### Finding the biaxial strain in the (001) plane that gives LaYSc2O6 (Cm) a chosen band gap

The goal is the biaxial strain in the (001) plane at which LaYSc2O6 (Cm) has a band gap of 3.29 eV, to within 0.01 eV. Each run uses LDA in Quantum ESPRESSO 7.5. Runs are possible only at -1, 0, +1 and +2 %.

The first setting tried is 0 %. It yields 3.20 eV. That is too low. One run does not show which way to go, so we try +2 %. This gives 3.38 eV. A straight line through the last two results points to +1.0 %. The nearest setting we can use is +1 %. It gives 3.29 eV. The target is 3.29 eV, and this result lies within the tolerance. We stop here.